Which of 15 crystals of three elements has a formation energy of -2.08 eV/atom, within 0.08 eV/atom? We calculate the formation energy one candidate at a time with PBE in VASP.

Values of the mean nearest-neighbour distance from earlier calculations are available for all candidates and appear in the table that follows.

| candidate | mean nearest-neighbour distance (Å) |
|---|---|
| ZnBeO2 (I-42d) | 1.76 |
| TaMoC2 (P4/mmm) | 2.21 |
| TiPb3F10 (Pmmm) | 2.30 |
| Al2AsP (Pmmn) | 2.54 |
| V2WC3 (I4/mmm) | 2.06 |
| Zn2CdO3 (Cm) | 2.03 |
| MoSiN2 (P3m1) | 1.83 |
| Nb2CoNi (Pmmm) | 2.69 |
| Cu8SbAs3 (Amm2) | 2.51 |
| GaBP2 (P-4m2) | 2.12 |
| TiNbN2 (R-3m) | 2.15 |
| VRe3P4 (Pmm2) | 2.40 |
| Al5Au4Sn3 (P-42m) | 2.69 |
| GaAuTe2 (P3m1) | 2.70 |
| Mg2CdO3 (P3m1) | 2.02 |

For crystals of three elements, earlier results indicate that the formation energy is mostly higher where the mean nearest-neighbour distance is larger, and the search made use of this.

The search starts with Zn2CdO3, for which the formation energy is -1.26 eV/atom.

The value exceeds the target, so the next candidate has a smaller mean nearest-neighbour distance. This is ZnBeO2, with 1.76 Å, and it gives -2.05 eV/atom.

This is the crystal that was sought, and the search ends here.